# Shear modulus screening across crystals that contain boron

Question: which of 16 crystals that contain boron has a shear modulus of 141 GPa, within 5 GPa? The shear modulus is calculated with MACE-MPA-0 in MACE 0.3.16, one candidate at a time.

The candidates and their volume per atom, taken from earlier calculations:

```
candidate      structure  volume per atom (Å³)
ReMoB2              P2/c                  10.2
Mn2Pt3Ir3B2         P4mm                  14.0
CoNi3B2             Fmm2                   8.8
BPS4                 I-4                  19.5
GaInB2N4            P2/m                  11.7
PtRh5B6              R32                  10.3
Al3B3Bi2SbAs3         Cm                  21.8
Co8BC3              C2/m                   9.2
In2WB2              Imm2                  15.2
WMoB4              P-3m1                   9.3
CoNiB               Fmmm                   8.7
Fe4NiPtB6           C2/m                   8.4
ZrHfSiB           P4/mmm                  16.9
Na2Li2B2O5            P1                  10.7
InB3P4             P-4m2                  14.4
MnFe3Ni2B6          Amm2                   7.8
```

Trend for crystals that contain boron from earlier results: larger volume per atom, mostly lower shear modulus. The search follows this trend.

CoNi3B2 is taken first. Result: 104 GPa. The result is too low. MnFe3Ni2B6, with a smaller volume per atom of 7.8 Å³, follows and gives 142 GPa. This is within the tolerance of the target, so this crystal is the one sought.